I wanted to find the share of S replaced by Se at which the band gap of CuInS2 (P-4m2) reaches 0.267 eV, within 0.020 eV, using r2SCAN+D3(BJ) calculations in GPAW 26.7.0. The geometries come from a prior relaxation with r2SCAN. Only the settings 0, 12.5, 62.5 and 100 % are open to me for calculations.

The first run, at 100 %, gave 0.000 eV. I started at the end of the available range and got a value that was too low. That leaves only the settings on one side, and I continued with 62.5 %, which gave 0.164 eV. The direction was right, the step too small. At 12.5 % I obtained 0.261 eV. The result lies within the tolerance of the target, so no further runs are needed.

The following table gives each run I performed, in the order in which it was done.

| share replaced (%) | band gap (eV) |
|---|---|
| 100 | 0.000 |
| 62.5 | 0.164 |
| 12.5 | 0.261 |